Controlling the density of Al3Ga2P5 (I-4m2) with the pressure

Runs with SCAN in VASP were used to locate the pressure at which the density of Al3Ga2P5 (I-4m2) equals 3.17 g/cm³ to within 0.01 g/cm³. The set of possible settings is fixed: 0, 1.5, 3, 4.5 and 6 GPa.

I started at 0 GPa, which gives 3.06 g/cm³.

So far the value is too low. The next setting follows from the fact that pressure raises the density, which points to 1.5 GPa. Its result is 3.11 g/cm³.

A straight line through the last two runs reaches the target at about 3.3 GPa. The nearest available setting is 3 GPa, which gives 3.16 g/cm³.

That meets the target within the tolerance, and the search ends there.

Below is each run in turn, in the same order as in the text above.

```json
[
  {"pressure (GPa)": 0, "density (g/cm³)": 3.06},
  {"pressure (GPa)": 1.5, "density (g/cm³)": 3.11},
  {"pressure (GPa)": 3, "density (g/cm³)": 3.16}
]
```